Our target is a density of 9.57 g/cm³ for HfSnPb2O6 (P4/mmm), within 0.03 g/cm³. We vary the pressure and calculate each setting with PBE in GPAW 26.7.0. At present the workflow accepts just the settings 0, 2.5, 5 and 10 GPa.

We start at 10 GPa and get 9.97 g/cm³. The last run leaves the value too high. It is known that pressure raises the density. Accordingly, the next run takes 5 GPa, giving 9.72 g/cm³. By a linear estimate, the target lies at about 2.0 GPa. The run at 2.5 GPa, the nearest available setting, gives 9.58 g/cm³. The value is close enough to 9.57 g/cm³, so no further runs follow.

The table below lists all runs described above, in the order in which we made them.

| pressure (GPa) | density (g/cm³) |
|---|---|
| 10 | 9.97 |
| 5 | 9.72 |
| 2.5 | 9.58 |